Searching among crystals that contain iodine for a set value of effective electron mass

The goal is to find, among 14 crystals that contain iodine, a crystal with an effective electron mass of 0.34 mₑ. A deviation of 0.01 mₑ is accepted. The effective electron mass of each candidate is computed separately with GLLB-SC in GPAW. Before these calculations, all structures had been relaxed with PBEsol. The table below gives the band gap of each candidate, taken from earlier calculations.

| candidate | structure | band gap (eV) |
|---|---|---|
| LiI | wurtzite | 7.351 |
| Cd4P6ICl | C2 | 2.017 |
| BaSrAsI | R3m | 2.894 |
| TlPbI2Br | P2_1/m | 3.130 |
| Ba2PI | R-3m | 2.799 |
| BaIF | P4/nmm | 6.476 |
| Cu2AuI3 | P3m1 | 1.398 |
| PbIF | P4/nmm | 3.529 |
| InI | Cmcm | 1.577 |
| MgScSe2I | I-4m2 | 3.704 |
| SrIF | P4/nmm | 7.230 |
| Ca2MgHgI2N2 | Cmm2 | 2.506 |
| MgZnPI | Pm | 1.799 |
| RbCdH2I3O | Cc | 4.433 |

Earlier results indicate a rule for crystals that contain iodine. Those with a larger band gap mostly show a larger effective electron mass. The search relies on this rule.

The search begins with LiI, which gives an effective electron mass of 0.36 mₑ.

Too high, so we move to a smaller band gap. The candidate is SrIF, at 7.230 eV. The calculation yields 0.47 mₑ.

For SrIF, the result went the wrong way. The band gap alone does not determine the outcome. With the result too high, a smaller band gap was called for, and RbCdH2I3O (4.433 eV) came next, giving 0.36 mₑ.

A straight line through the last two results puts the target at a band gap of about 3.924 eV. Of the crystals left, MgScSe2I comes nearest with 3.704 eV, and it gives 0.62 mₑ.

MgScSe2I does not follow the rule of thumb. Its result lies further from the target, so other factors besides band gap matter. Since the result exceeds the target, InI follows, with a smaller band gap of 1.577 eV, and yields 0.22 mₑ.

From a linear estimate through the last two points, the target lies at a band gap of about 2.215 eV. Cd4P6ICl, at 2.017 eV, comes closest and returns 0.34 mₑ.

This is the crystal that was looked for. No further candidates need to be checked.